## Search over strain along [010] under uniaxial stress for a target volume per atom of CaMg3Se4 (Cm)

Calculations with vdW-DF-cx in SIESTA are used to find the strain along [010] under uniaxial stress at which the volume per atom of CaMg3Se4 (Cm) comes to 28.51 Å³, within 0.01 Å³. For this question, results can be obtained at -3.6, -2.4, -1.2 and 0 % only.

A first run was made at 0 %, giving 28.81 Å³. The result so far is too high. Given that stretching a crystal usually gives it more volume, the appropriate next setting is -2.4 %, and the value obtained with it is 28.63 Å³. Drawing a straight line through the last two results gives about -4.0 % for the target. At -3.6 %, the nearest setting available, 28.51 Å³ was found. The result lies within the tolerance of the target, and no further runs are made. In total, three runs were required.